# Matching a wanted minimum direct gap within crystals of space group Imm2 that contain sulfur

Candidates: 12 crystals of space group Imm2 that contain sulfur. Target minimum direct gap: 0.680 eV, within 0.080 eV. Method: r2SCAN in the unnamed plane-wave code, one candidate at a time. Below, each candidate appears with its known mean atomic mass.

```
candidate   mean atomic mass (u)
BeHg2S3                       84
Cd4HgS5                       81
InAsTeS2                      76
Ag2GeTeS2                     80
Ga2Se2S                       66
ScInTeS2                      70
Cd5TeSe3S                     96
Mg5TeSe3S                     52
Zn3TeSeS                      72
Cd2HgSeS2                     95
MgCdHg3S5                     90
Mg2ZnCd2S5                    50
```

Among crystals of space group Imm2 that contain sulfur, a higher mean atomic mass mostly goes with a smaller minimum direct gap. Earlier results show this. The choice of candidate follows it.

1. Candidate one is ScInTeS2. Result: 2.027 eV.
2. Too high. Cd2HgSeS2, with a higher mean atomic mass of 95 u, comes next. It yields 0.673 eV.

This crystal fits the requirement. No further candidates are needed.